# Screening crystals that contain vanadium for a target bulk modulus

Among 15 crystals that contain vanadium, we search for one with a bulk modulus of 133.10 GPa within 7.00 GPa, calculating each candidate separately with PET-OMat-S in UPET 0.3.1. Here are the candidates together with their formation energy, taken from earlier calculations.

\begin{tabular}{lr}
\hline
candidate & formation energy (eV/atom) \\
\hline
TaVW2 (P2/m) & -0.0542 \\
TiNbVSi6 (P2) & -0.5068 \\
VCu8 (I4/mmm) & 0.0966 \\
HfTaVN3 (P3m1) & -1.2471 \\
ScVHg (I4mm) & 0.1088 \\
VPtSi (P-62m) & -0.6180 \\
Zr2VRu3Si3 (Amm2) & -0.7742 \\
TiVNiGe (Pmn2\_1) & -0.3187 \\
Ti2VCN2 (I4mm) & -1.2571 \\
Ti3VW2N6 (Amm2) & -1.1010 \\
Zr3VC4 (Pm-3m) & -0.6735 \\
VIn2CS (P-6m2) & 0.1844 \\
V3Al3BiSb2 (C2) & 0.0508 \\
V3Co3Si2GeSn (Pm) & -0.2551 \\
V3Ga2WC2 (P3m1) & -0.4195 \\
\hline
\end{tabular}

To guide the choice, we use a trend from earlier results for crystals that contain vanadium: those with a higher formation energy mostly have a lower bulk modulus. Starting with ScVHg, the calculation gives a bulk modulus of 90.89 GPa. Too low, then. Next is V3Co3Si2GeSn, whose formation energy of -0.2551 eV/atom is lower, and it yields 137.89 GPa. With this crystal the search ends after two runs.